The question in this part is which of 11 crystals of space group Fm-3m has a minimum direct gap of 3.706 eV, within 0.200 eV, where the minimum direct gap is calculated for one candidate at a time with PBE0@PBE in GPAW. For the structures, I used geometries that had been relaxed earlier with PBE. The table below lists the known mean atomic mass of all the candidates.

```
candidate  mean atomic mass (u)
NaLaHf2O6                 61.49
Ca2HfSnO6                 47.34
Sr2SbPO6                  42.40
Cs2SiF6                   45.32
Cs2GeF6                   50.27
Rb2TeBr6                  86.44
Rb2TeI6                  117.77
Ba2LaNbO6                 60.25
Cs2SnI6                  127.33
Na2YAuCl6                 54.46
K2NbSbO6                  38.89
```

Previous results for crystals of space group Fm-3m reveal a tendency for a higher mean atomic mass to accompany a smaller minimum direct gap, and the candidates were chosen with this in mind.

The first candidate is Rb2TeI6, whose minimum direct gap comes out as 2.894 eV.

As this is too low, a crystal with a lower mean atomic mass was needed, so Rb2TeBr6 (mean atomic mass of 86.44 u) came next and gave 3.602 eV.

This meets the target of 3.706 eV within the tolerance, so the search ends with this crystal after two runs.